Isotropic strain and the pressure of SnTe (rock salt)

This part of the data set records a search for the isotropic strain that brings the pressure of SnTe (rock salt) to 0.8 GPa, to within 0.3 GPa, using calculations with PBEsol in the unnamed plane-wave code. Calculations in this data set can be run only at -3, -2.5, -2, -1.5, -1, -0.5, +0.5, +1, +1.5, +2.5 and +3 %, and no intermediate settings are available.

The search begins at +3 %, where the result is −3.4 GPa. The value so far was too low, and since compressing the lattice raises the pressure, the search moved to −0.5 %, which gave 0.7 GPa. This is within the tolerance of the target, so the search ended here after two runs.